A search over the strain along [001] under uniaxial stress for the density of CaCoNiP2 (I-4m2)

The aim of this search is to find the strain along [001] under uniaxial stress at which the density of CaCoNiP2 (I-4m2) reaches 5.262 g/cm³, within 0.005 g/cm³. The question is answered with PBEsol calculations in GPAW 26.7.0. Runs can be carried out only at 0, +1.2, +2.4 and +3.6 %, so the answer has to be found among these settings.

As a starting point, a run at +2.4 % yields 5.229 g/cm³. So far the value is too low. Since stretching a crystal usually lowers its density, the next setting should lie on the side that corrects this, and 0 % was chosen. It gave 5.295 g/cm³. Drawing a straight line through the last two runs places the target near +1.2 %. The closest setting that can be used is +1.2 %, and there the result is 5.263 g/cm³. This is close enough to the target to end the search, which took three runs in total.